The task is to find the pressure at which the volume per atom of ScAl4BN6 (P3m1) reaches 10.19 Å³, to within 0.01 Å³. Calculations with PBEsol in VASP 6.6.1 are used to answer it. Only the settings 0, 1.5, 3 and 4.5 GPa are available for calculation.

A first calculation at 0 GPa yields 10.35 Å³.

It is known that pressure lowers the volume per atom. As the present value is too high, the next run uses 3 GPa, which returns 10.19 Å³. The value falls within tolerance, which concludes the search after two runs.